Finding a target formation energy among crystals that contain tin

Among 14 crystals that contain tin, one with a formation energy of -1.0523 eV/atom, within 0.0700 eV/atom, is sought. Calculations use SevenNet-l3i5+D3(BJ) in SevenNet, for one candidate at a time. For each candidate, the volume per atom is known from earlier work. The table collects these results.

```
candidate   structure  volume per atom (Å³)
Cd4SiSnO8        P2/m                  12.1
SrY2SnO6          R32                  15.4
Sn3CO8            R3m                  23.0
Si2GeSnO8        Imm2                   9.4
Sn4SeS7            Pm                  23.4
SrCaSn2O6        Imm2                  13.1
TiZn2SnO6          R3                  10.9
SnPbBr6          P312                  34.7
TiSnSe3S         P3m1                  22.6
SrAl2SnO6         R32                  10.5
CaSnO2           P4mm                  17.6
CdSnO2             Cm                  18.8
ZnSn2O3          Cmm2                  17.2
Ba2SrSn3O9     P4/mmm                  14.2
```

Earlier work on crystals that contain tin shows a trend. A larger volume per atom mostly comes with a higher formation energy. The next candidate is chosen with this in mind.

We start with Si2GeSnO8. The calculated formation energy is -2.1295 eV/atom. This is too low. So a crystal with a larger volume per atom is next: CdSnO2, with a volume per atom of 18.8 Å³. It gives -1.1489 eV/atom. Too low. The next candidate should have a larger volume per atom. TiSnSe3S, at 22.6 Å³, gives -0.7773 eV/atom. No crystal was found. The window for the volume per atom was 18.8 Å³ to 22.6 Å³. This window follows from the data and from the rule behind the search. None of the untried candidates falls inside it. The closest result was -1.1489 eV/atom, for CdSnO2.